Search over the pressure for ScAl2InN4 (P3m1), target maximum zone-centre phonon frequency without LO shift 803.20 cm⁻¹, tolerance 2.00 cm⁻¹. Method r2SCAN, program unnamed. Available settings for the runs: 0, 3, 6 and 9 GPa. No other values can be run.

The first calculation, at 9 GPa, yields 816.59 cm⁻¹. The starting setting was the end of the available range, and its value was too high. The search can move in one direction only. Next: 6 GPa, giving 802.74 cm⁻¹. That meets the target 803.20 cm⁻¹ within tolerance. Search stopped after two runs. Exactly 803.20 cm⁻¹ would lie at about 6.10 GPa, interpolated from the runs.